The question here is at which pressure the lattice parameter c of ZnPb2N2 (I4/mmm) reaches 11.9575 Å, within 0.0090 Å. Calculations with LDA in SIESTA answer it. Since the calculations can only be done at 0, 2.5, 5 and 10 GPa, the question really comes down to which of these settings gets closest.

At 5 GPa, the starting point, the result is 11.8792 Å.

The current result is too low, and pressure usually shortens the lattice parameters. Putting those two together, the next setting to try was 0 GPa. It gave 11.9636 Å. That is within the tolerance, so the search stops here.